Goal: a maximum zone-centre phonon frequency without LO shift of 184.7 cm⁻¹ for LuNiBi (half-Heusler), within 0.5 cm⁻¹, by choosing the biaxial strain in the (001) plane. Method: PBEsol, run in VASP. Runs are available only at -1.5, -1, -0.5 and 0 %.

The first run, at 0 %, gives 181.4 cm⁻¹.

The first run used an extreme setting. Its value is too low. Only settings on one side remain. The next run uses -0.5 %. It gives 184.5 cm⁻¹.

This meets the target within the tolerance. The search took two runs.